The question is at which strain along the line at right angles to a shortest lattice vector under uniaxial stress the minimum direct gap of ZrMo2O8 (single layer) reaches 3.295 eV, within 0.004 eV. We answer it with PBEsol calculations in VASP. The set of possible runs is limited to 0, +0.8, +1.6 and +3.2 %.

At +1.6 %, the first calculation comes out at 3.337 eV.

That's too high, but one run doesn't tell us which way to go, so we try +0.8 % next. It gives 3.356 eV.

If we draw a straight line through the last two runs, it reaches the target at about +3.37 %. The nearest setting we can use is +3.2 %, and that gives 3.293 eV.

At +3.2 %, with 3.293 eV, we're within the tolerance, and we can stop after three runs.